## Finding a target effective hole mass within crystals of four elements

We search 9 crystals of four elements for one with an effective hole mass of 0.670 mₑ to within 0.060 mₑ. Candidates are calculated one after another using MGGAC in VASP. The calculations start from structures that had been relaxed with HSE06.

Earlier calculations provide the minimum direct gap for every candidate. These values are collected below.

\begin{tabular}{lrr}
\hline
candidate & structure & minimum direct gap (eV) \\
\hline
LiAl2AgTe4 & I-4 & 2.97 \\
MgGe2SeS2 & I4/mmm & 0.87 \\
Mg5HgSe2S4 & P3m1 & 2.27 \\
LiAl2AgSe4 & I-4 & 3.50 \\
YSc2InN4 & P4mm & 1.03 \\
MgPb2SeS2 & I4/mmm & 1.71 \\
LiAl2AgS4 & I-4 & 3.95 \\
MgSn2SeS2 & I4/mmm & 1.14 \\
Sc2AlInN4 & P4mm & 1.10 \\
\hline
\end{tabular}

For crystals of four elements, earlier results indicate that the effective hole mass is mostly larger when the minimum direct gap is larger. The search makes use of this.

The first candidate is LiAl2AgS4, with an effective hole mass of 1.725 mₑ. Because this is too high, the search moves to MgPb2SeS2, a crystal with a smaller minimum direct gap of 1.71 eV. Its result is 0.519 mₑ. A straight line through the last two results puts the target at a minimum direct gap of about 1.99 eV. Of the crystals left, Mg5HgSe2S4 comes nearest, with 2.27 eV, and gives 0.604 mₑ. From the last two results, a linear estimate suggests a minimum direct gap of about 2.70 eV. We therefore calculate LiAl2AgTe4, whose minimum direct gap of 2.97 eV is the closest left, and obtain 0.628 mₑ. This crystal is therefore the one that was sought, and the search ends after four runs.